For In6SbAs5 (P3m1), the aim was to find the strain along [0001] under uniaxial stress at which the volume per atom reaches 30.08 Å³, to within 0.02 Å³. The calculations were made with PBE in GPAW. Runs are possible only at the following settings: -3, -2, -1 and 0 %.

The calculation at -2 %, the first of the series, gave 30.23 Å³. With the result too high, I relied on the fact that stretching a crystal usually gives it more volume. That points towards -3 %, which gave 30.07 Å³. With this result the target is met within the tolerance, after two runs. An interpolation between the runs puts the setting for exactly 30.08 Å³ at about -2.94 %.